**Finding the strain along [001] under uniaxial stress that gives MgSiP2 (I-42d) a chosen transverse strain**

The strain along [001] under uniaxial stress is adjusted until the transverse strain of MgSiP2 (I-42d) lies within 0.060 % of -0.575 %. Each run uses SCAN as implemented in VASP 6.6.1. Each calculation must use one of the settings -1.6, -0.8, +0.8 and +1.6 %. Settings outside this list are not available.

The search begins at +0.8 %, which gives -0.290 %. It is known that a crystal that is stretched in one direction usually shrinks across it. With the current value too high, this fixes the side on which the next setting lies. The run at +1.6 % gave -0.575 %. The target was -0.575 %, and this result lies within the tolerance. The search therefore ends.